# Finding a crystal with a chosen band gap among crystals that contain hafnium

Which of 13 crystals that contain hafnium had a band gap of 2.867 eV, within 0.100 eV? To find out, we calculated the band gap of one candidate at a time, using LDA in VASP. Before these calculations, the crystal structures had been relaxed with r2SCAN.

The table below lists the mean atomic mass of each candidate, which was already known before the search.

| candidate | structure | mean atomic mass (u) |
|---|---|---|
| HfTi5Ga4 | P4/m | 69.67 |
| HfTiSi2S8 | I-4m2 | 44.92 |
| HfSi2PbO8 | Imm2 | 47.49 |
| ZrHfH4 | R-3m | 45.62 |
| HfSi2SnO8 | Imm2 | 40.11 |
| Hf2SiGeO8 | Imm2 | 48.81 |
| HfO2 | P2_1/c | 70.16 |
| HfSnS4 | Imma | 70.91 |
| HfFe3 | R-3m | 86.51 |
| NaHf2BiO6 | R3 | 68.49 |
| HfMoSiC | R3m | 78.63 |
| HfZnBi | Pmmn | 150.95 |
| HfTiO | P2/m | 80.79 |

Our choice was guided by earlier results for crystals that contain hafnium. In those, a higher mean atomic mass had mostly come with a smaller band gap.

We started with HfSi2PbO8. Its band gap was 1.422 eV. The last value was too low, so we looked for a lower mean atomic mass. With 40.11 u, HfSi2SnO8 fit, and it gave 2.920 eV. Its result fell within the tolerance of the target, and we ended the search after two runs.